# Adjusting shear strain between [11-20] and [1-100] to reach a set minimum optical phonon frequency for CdCN2 (R-3m)

Question: at which shear strain between [11-20] and [1-100] does the minimum optical phonon frequency of CdCN2 (R-3m) reach 164 cm⁻¹, within 1 cm⁻¹? Answered by calculations with HSE06 in the unnamed plane-wave code. Runs can be set up at 0, +1.2, +2.4 and +3.6 %. Intermediate settings are not possible.

At 0 % the first run gives 179 cm⁻¹. The starting setting was the end of the available range, and its value was too high. The search can move in one direction only. Next: +1.2 %, giving 175 cm⁻¹.

A straight line through the last two runs reaches the target at about +4.5 %. Nearest available setting +3.6 %: 164 cm⁻¹. That meets the target 164 cm⁻¹ within tolerance. Search stopped after three runs.